Which of 10 crystals of space group R3m has a density of 7.704 g/cm³, within 0.100 g/cm³? The density is calculated for one candidate at a time with rev-vdW-DF2 in VASP.

The table below gives the known mean atomic mass of every candidate.

| candidate | mean atomic mass (u) |
|---|---|
| Ni2AsI | 79.80 |
| AlInO3 | 37.96 |
| Ge4SeS3 | 58.21 |
| SiSnAsP | 63.17 |
| ZnSnN2 | 53.03 |
| MgSnS3 | 47.84 |
| BeGeTeC | 55.31 |
| InGe2SbS5 | 60.24 |
| SnPb4Te4S | 149.00 |
| SnPbTeSe2 | 122.29 |

Earlier data on crystals of space group R3m link the mean atomic mass to the density. A higher mean atomic mass there mostly means a higher density. This directs the search.

InGe2SbS5 is calculated first. It gives 4.449 g/cm³.

Below the target. The search turns to SnPbTeSe2, whose mean atomic mass is 122.29 u, a higher value. Its result is 6.980 g/cm³.

A linear estimate from the last two results gives a mean atomic mass of about 140.04 u. The closest remaining candidate is SnPb4Te4S, at 149.00 u. The result is 7.653 g/cm³.

That is close enough to 7.704 g/cm³. This crystal is the one looked for.